This entry records a search for the biaxial strain in the (0001) plane at which Mo2TeSe2S (P3m1) has a volume per atom of 21.001 Å³, to within 0.020 Å³. All runs use rev-vdW-DF2 in VASP. Calculations could be carried out only at the following settings: 0, +0.5, +1 and +1.5 %.

The first run, at 0 %, gave 20.839 Å³.
Given that stretching a crystal usually gives it more volume, a value that is too low indicates on which side the next setting should lie. Accordingly, +1 % was chosen and gave 21.161 Å³.
A linear estimate from the last two results places the target near +0.50 %. The run at +0.5 %, the closest setting available, gave 21.001 Å³.
The target is thus met within the tolerance, and the search concludes.